**Finding the biaxial strain in the (001) plane that gives CoNiSb6 (C2/m) a chosen volume per atom**

Here the task is to find the biaxial strain in the (001) plane that brings the volume per atom of CoNiSb6 (C2/m) to 23.6 Å³, with a tolerance of 0.1 Å³. The runs are done with PBE in VASP. The runs I have available cover -2, -1, 0, +1 and +2 % and nothing in between.

The first run, at 0 %, gives 24.2 Å³.

I have a value that is too high. Because stretching a crystal usually gives it more volume, the next setting to try is -2 %, and it yields 23.6 Å³. This is close enough to the target of 23.6 Å³, and the search ends after two runs.